Among 10 crystals that contain iron, a volume per atom of 7.87 Å³ (tolerance 0.20 Å³) is sought. Each candidate is calculated in turn with LDA using VASP 6.6.1.

Each candidate's mean atomic mass is available in advance, as listed here.

| candidate | structure | mean atomic mass (u) |
|---|---|---|
| NaFeN | P6_3mc | 30.9 |
| AlFe3 | Fm-3m | 48.6 |
| BaFeO3 | cubic perovskite | 48.2 |
| FeO | rock salt | 35.9 |
| Be3Fe | Cu3Au type | 20.7 |
| Fe2O3 | R-3c | 31.9 |
| FeB4 | Pnnm | 19.8 |
| SrFeO3 | cubic perovskite | 38.3 |
| Fe3Ge | Cu3Au type | 60.0 |
| FeP2 | Pnnm | 39.3 |

In earlier results for crystals that contain iron, the volume per atom is mostly larger when the mean atomic mass is higher. This is used to choose the next candidate.

1. Starting with FeO gives a volume per atom of 9.13 Å³.
2. Since the value is above the target, a candidate with a lower mean atomic mass follows: NaFeN, at 30.9 u. Result: 11.97 Å³.
3. NaFeN does not follow the rule of thumb: its result moved away from the target. Other factors besides mean atomic mass play a part. To bring the value down, FeB4 is taken next, with a lower mean atomic mass of 19.8 u. It gives 6.88 Å³.
4. Linear estimate: mean atomic mass about 22.0 u. Nearest remaining candidate: Be3Fe, at 20.7 u. Result: 7.99 Å³.

This crystal meets the criterion, so no further candidates are checked.